**Search over biaxial strain in the (001) plane for a target band gap in TiPtSi (half-Heusler)**

We looked for the biaxial strain in the (001) plane at which TiPtSi (half-Heusler) has a band gap of 0.869 eV, to within 0.006 eV, using revPBE in SIESTA. Runs were only possible at -2.4, -1.6, -0.8 and 0 %.

A first run was made at -2.4 % and gave 0.757 eV. After the first run at the end of the range gave too low a value, the only settings left were on one side of it. We ran -1.6 % next. The result was 0.796 eV.

A straight line through the last two runs reached the target at about -0.10 %. The nearest available setting was 0 %, which gave 0.870 eV. The value was within the tolerance, so we stopped after three runs.